Which of these 15 crystals of space group R3 has a Debye temperature of 481.15 K, within 10.00 K? We calculate the Debye temperature one candidate at a time with PET-OMat-S in UPET.

Here is the volume per atom of every candidate, as found in earlier calculations.

| candidate | volume per atom (Å³) |
|---|---|
| Ti2MnPbO6 | 12.1 |
| InFe3O6 | 11.2 |
| CrFe3O6 | 10.5 |
| Li2HfWO6 | 11.0 |
| ScAl2BiO6 | 10.7 |
| LaAl2BiO6 | 11.2 |
| Co7NiSi8 | 10.9 |
| Ni4Si3Ge | 11.9 |
| Si3Sn3N8 | 12.5 |
| Hf2FeAgO6 | 12.4 |
| Sc2TiBiO6 | 12.7 |
| HfTi2MnO6 | 11.5 |
| InCo3O6 | 9.7 |
| VCuGe2O6 | 10.4 |
| Mg2ZrHfS6 | 21.2 |

Earlier results for crystals of space group R3 show that those with a larger volume per atom mostly have a lower Debye temperature. We use this to guide the choice.

First up is VCuGe2O6, with a Debye temperature of 541.75 K. To bring the value down to the target, we chose a crystal with a larger volume per atom, namely Ni4Si3Ge at 11.9 Å³. The result is 333.40 K. Drawing a straight line through the two latest results, the target should sit at a volume per atom of roughly 10.8 Å³. Among those left, Co7NiSi8 is nearest at 10.9 Å³. Its result is 613.18 K. A straight line through the last two results puts the target at a volume per atom of about 11.4 Å³. Of the candidates left, HfTi2MnO6 comes closest, with 11.5 Å³, and it gives 479.23 K. This is the one we were looking for, found after four runs.